**Finding the biaxial strain in the (0001) plane that gives InAlN2 (P3m1) the wanted mean nearest-neighbour distance**

At which biaxial strain in the (0001) plane does the mean nearest-neighbour distance of InAlN2 (P3m1) reach 1.942 Å, within 0.001 Å? Calculations with r2SCAN+rVV10 in VASP 6.6.1 are used to find out. Calculations are available only at -1.5, -0.75, 0, +0.75 and +1.5 %.

The first run, at +1.5 %, gives 1.957 Å.

So far the result is too high. It is known that stretching a crystal usually moves its atoms apart. The search therefore moves to 0 %, which gives 1.947 Å.

A linear estimate from the last two results puts the target near -0.75 %. The closest setting available, -0.75 %, gives 1.942 Å.

This is within the tolerance, and the search ends.